Search over share of Sb replaced by Bi for a target lattice parameter c in Ca4Sb2O (I4/mmm)

For Ca4Sb2O (I4/mmm), we searched for the share of Sb replaced by Bi at which the lattice parameter c equals 16.5221 Å to within 0.0030 Å, using r2SCAN as implemented in VASP. Runs could be performed only at 0, 25, 50, 75 and 100 %.

Starting at 50 %, we obtain 16.4307 Å.

Because the value is too low and one run gives no direction, we made a second run at 0 %. This yields 16.3114 Å.

Fitting a straight line to the last two points gives an estimate of about 88 %. The next run is at the nearest available setting, 100 %, and gives 16.5227 Å.

The result falls within the tolerance, which completes the search after three runs.